Problem: find a crystal among 15 crystals of four elements with a maximum zone-centre phonon frequency without LO shift of 299.32 cm⁻¹, within 20.00 cm⁻¹. Method: calculate the maximum zone-centre phonon frequency without LO shift with PBEsol in the unnamed plane-wave code, candidate by candidate.

We already know the mean atomic mass of each candidate. The values are these:

| candidate | structure | mean atomic mass (u) |
|---|---|---|
| ZrV2CN2 | Imm2 | 38.9 |
| Zn3CdSeS3 | P3m1 | 60.5 |
| La2GaInO6 | R3 | 55.8 |
| HfTaV2Ge2 | P4mm | 101.1 |
| InAg2BS4 | I-4 | 58.7 |
| ZnH4SeN2 | P2_1 | 22.0 |
| TiTaVN3 | P-6 | 53.6 |
| Lu2GaInO6 | P-6m2 | 63.0 |
| MgZnGe2O6 | R3 | 33.1 |
| Ba2TaFeO6 | Fm-3m | 60.7 |
| GaAgSiSe4 | I-4 | 74.5 |
| NaNbSO2 | P4/mmm | 36.0 |
| La4BiSbS4 | P4/mmm | 101.5 |
| ZrV3CN3 | Amm2 | 37.3 |
| AlGaIn2P4 | R3m | 56.3 |

Earlier results for crystals of four elements show that those with a higher mean atomic mass mostly have a lower maximum zone-centre phonon frequency without LO shift. This guides the choice.

We begin with ZnH4SeN2. Its maximum zone-centre phonon frequency without LO shift comes out as 3312.78 cm⁻¹.

To bring the value down, we pick a crystal whose mean atomic mass is higher: HfTaV2Ge2, at 101.1 u. The result is 332.06 cm⁻¹.

This is too high, so the next candidate should have a higher mean atomic mass: La4BiSbS4, with 101.5 u. It gives 308.03 cm⁻¹.

This crystal meets the target of 299.32 cm⁻¹ within the tolerance, so it is the one we wanted.